# Setting the mean nearest-neighbour distance of Mg2C3 (Pnnm) by adjustment of biaxial strain in the (001) plane

The objective is a mean nearest-neighbour distance of 1.659 Å for Mg2C3 (Pnnm), to within 0.001 Å, by adjusting the biaxial strain in the (001) plane. Each run is a BEEF-vdW calculation in VASP. Only the following settings can be evaluated: -3.6, -2.4, -1.2 and 0 %.

At 0 %, the initial run gives 1.681 Å. At this stage the result is too high. It is known that stretching a crystal usually moves its atoms apart. The search therefore moves to −2.4 %, where the value is 1.665 Å. From a straight line through the previous two points, the target should be reached at roughly −3.3 %. The next run, at −3.6 %, gives 1.659 Å. The target of 1.659 Å is met at −3.6 %, with 1.659 Å, after three runs.